The question is which biaxial strain in the (0001) plane brings the minimum direct gap of Zn2SiSnO6 (R3) to 2.424 eV, within 0.030 eV. It is answered with PBE in the unnamed code. The data set covers -2.4, -1.2, 0, +1.2 and +2.4 % and no other settings.

First run: at 0 %, 2.283 eV.
Too low. A single run gives no direction, so we try +1.2 %. The result is 2.115 eV.
A straight line through the last two runs reaches the target at about −1.0 %. The nearest available setting is −1.2 %. It gives 2.432 eV.
That is within the tolerance. In total the search took three runs.

All runs from this search are listed below in the order they were made.

```
strain (%),minimum direct gap (eV)
0,2.283
1.2,2.115
-1.2,2.432
```